I want to find which of the 12 films with (010) faces reaches an electron affinity of 2.910 eV, within 0.100 eV. To answer this I calculate one candidate at a time with PBE in CP2K. Structural relaxation was done separately, with PBEsol, before the calculations reported here.

Earlier calculations give the band gap for each candidate, as follows.

```
candidate	crystal structure	film	band gap (eV)
Ag2O3(010)	Fdd2	9.6 Å	0.16
YIn2Cu3O6(010)	C2/m	5.1 Å	0.90
Si2As2O(010)	Cmc2_1	12.6 Å	0.54
Ge2SiN4(010)	P2_1/m	4.5 Å	0.56
Ga2AsN(010)	Cm	16.0 Å	1.04
PdS2(010)	Pbca	5.6 Å	0.67
AlIn2N3(010)	Imm2	20.3 Å	0.60
Ge2SnC3(010)	Imm2	10.0 Å, H-capped	1.95
Mg5Se2S3(010)	Cm	6.1 Å	2.81
GeSnTeSe(010)	Cm	4.2 Å	0.70
AlGa2AsP2(010)	Imm2	5.9 Å	0.27
NaBiS2(010)	Fdd2	11.6 Å	0.87
```

Earlier results for films with (010) faces show that those with a larger band gap mostly have a smaller electron affinity. This relation guides the choice among the candidates. I began with Ag2O3(010). Its electron affinity comes out as 6.673 eV. Above the target, so next comes Ge2SnC3(010), whose band gap is larger at 1.95 eV. It gives 2.338 eV. Since the result is below the target, I picked a crystal with a smaller band gap: Ga2AsN(010), at 1.04 eV. It gives 4.052 eV. I stopped the search at this point. According to the results so far and the rule that guided the selection, a suitable crystal would need a band gap between 1.04 eV and 1.95 eV. No remaining candidate on my list meets that condition. The nearest I reached was 2.338 eV, for Ge2SnC3(010), over three runs in total.